Screening crystals that contain gallium for a chosen effective electron mass

Among 13 crystals that contain gallium, one with an effective electron mass of 0.37 mₑ, within 0.03 mₑ, is sought. Candidates are calculated one at a time with PBEsol in Quantum ESPRESSO 7.5. The table below lists the band gap of every candidate, taken from earlier calculations.

| candidate | structure | band gap (eV) |
|---|---|---|
| YSc2GaN4 | I4/mmm | 0.4 |
| AlGaCu2S4 | I-4 | 1.2 |
| YGaO3 | R3c | 3.8 |
| AlGa2SbAs2 | Imm2 | 0.4 |
| NaGaSiGeO6 | C2 | 3.6 |
| Al6GaSb7 | I-4m2 | 0.9 |
| Ga5InP6 | Cm | 1.1 |
| Cs2LiGaCl6 | R-3m | 3.1 |
| Zn2Al3GaO8 | Cm | 2.3 |
| GaInSn2O6 | R3 | 0.8 |
| Al2GaBN4 | I-42m | 3.0 |
| GaInF6 | R-3 | 4.5 |
| AlGaB2N4 | P1 | 3.1 |

Among crystals that contain gallium, a larger band gap has mostly come with a larger effective electron mass in earlier results, which guides the selection.

First, Ga5InP6 is calculated, giving 0.17 mₑ. This result is too low, so a crystal with a larger band gap is taken next: Zn2Al3GaO8, with a band gap of 2.3 eV. It gives 0.30 mₑ. A straight line through the last two results puts the target at a band gap of about 2.9 eV. Of the crystals left, Al2GaBN4 comes nearest, at 3.0 eV, and gives 0.38 mₑ. This crystal matches the target, and the search ends here.